# A target band gap among crystals that contain zinc

Which of 10 crystals that contain zinc has a band gap of 0.592 eV, within 0.090 eV? We calculate the band gap for one candidate at a time, with r2SCAN+D4 in the unnamed code.

Earlier calculations give the formation energy of each candidate. The table lists them.

| candidate | formation energy (eV/atom) |
|---|---|
| ZnS (R3m) | −1.041 |
| ZnSb2 (Pa-3) | 0.138 |
| Zn2AlGa2InO8 (C2/m) | −2.180 |
| ZnS (zinc blende) | −1.042 |
| Zn2Cd2SeS3 (R3m) | −0.876 |
| Zn2GaAgS4 (I-42m) | −0.856 |
| Zn2AlAgO4 (I-42m) | −1.848 |
| Zn5CdSe6 (P3m1) | −0.806 |
| ZnGa2CdCu2S6 (P1) | −0.800 |
| ZnBe3TeSe2S (Cm) | −0.823 |

Earlier data on crystals that contain zinc show a trend. Those with a higher formation energy mostly have a smaller band gap. We let this trend guide the search.

1. The search begins with Zn2AlGa2InO8, at a band gap of 2.966 eV.
2. Above the target. Next comes ZnGa2CdCu2S6, with a higher formation energy of −0.800 eV/atom. It gives 0.867 eV.
3. Too high. ZnSb2 has a higher formation energy, 0.138 eV/atom. Its result is 0.000 eV.

The search ends here without a match. The results so far and the search rule place the wanted formation energy between −0.800 eV/atom and 0.138 eV/atom. No untried candidate falls in that range. The closest result is that of ZnGa2CdCu2S6, with 0.867 eV.